The question for FeW (Cmmm) is which biaxial strain in the (001) plane puts its density at 15.042 g/cm³, allowing 0.030 g/cm³ either way. We find out with EAM calculations in LAMMPS. The settings available for the runs were -3.6, -2.4, -1.2 and 0 %, and no others.

At −1.2 %, the first calculation gives 14.593 g/cm³. The value so far is too low. Since stretching a crystal usually lowers its density, the next setting should lie on the side that corrects this, so we try −3.6 %, which gives 15.054 g/cm³. The result is within the tolerance, so the search is complete after two runs in total.